Target minimum direct gap: 1.035 eV, within 0.060 eV. Candidates: 12 films with (11-20) faces that contain nitrogen. Calculated one by one, PBEsol, VASP. Earlier calculations give the mean nearest-neighbour distance of each candidate. They are listed below.

```
candidate            crystal structure                    film  mean nearest-neighbour distance (Å)
Al2PN(11-20)                      P3m1                   5.2 Å                               1.9666
Al2GaN3(11-20)                    P3m1                   6.2 Å                               1.8358
NaSnN(11-20)                    P6_3mc                  10.0 Å                               2.1925
Sc2Al3Ga5N10(11-20)                  –  8 Å, Sc at the surface                               1.9000
AlGaPN(11-20)                     P3m1                   8.6 Å                               1.9977
HgSnN2(11-20)                      R3m                   7.1 Å                               2.0499
Y2ScInN4(11-20)                   R-3m                   8.4 Å                               2.2183
InN(11-20)                    wurtzite                   5.3 Å                               2.0925
YScAl2N4(11-20)                   R-3m                   6.2 Å                               1.9471
Ga2PN(11-20)                      P3m1                   7.0 Å                               1.9980
Ga4SbAsN2(11-20)                     –  7 Å, Sb at the surface                               2.0533
GaInAsN(11-20)                    P3m1                   3.8 Å                               2.0299
```

For films with (11-20) faces that contain nitrogen, a larger mean nearest-neighbour distance mostly goes with a smaller minimum direct gap. That is from earlier results. We use it to pick the next candidate.

First candidate: NaSnN(11-20). Minimum direct gap: 0.724 eV. Under target, so smaller mean nearest-neighbour distance next. Candidate InN(11-20), mean nearest-neighbour distance 2.0925 Å. Result: 0.409 eV. InN(11-20) does not follow the rule. Other factors besides mean nearest-neighbour distance matter. Going on. Under target, so smaller mean nearest-neighbour distance next. Candidate AlGaPN(11-20), mean nearest-neighbour distance 1.9977 Å. Result: 1.069 eV. So this crystal meets the target of 1.035 eV. Search finished after three runs.